The goal is a minimum direct gap of 2.05 eV for SrTi2PbO6 (Amm2), give or take 0.03 eV. The question is what biaxial strain in the (001) plane gets there. We use PBEsol calculations in Quantum ESPRESSO to find out. Runs were possible at a fixed set of settings only. These were -3, -2, -1 and 0 %.

A first calculation at 0 % gives 1.69 eV. A value that is too low at an end of the range leaves just one direction to go. So the search moves to -1 %. This run gives 1.80 eV.

Draw a straight line through the last two points. It reaches the target near -3.3 %. At -3 %, the nearest option, the result is 2.32 eV. A straight line through the last two runs hits the target at about -2.0 %. The nearest available setting is -2 %. It gives 2.04 eV. This is close enough to the target of 2.05 eV. The search stops after four runs.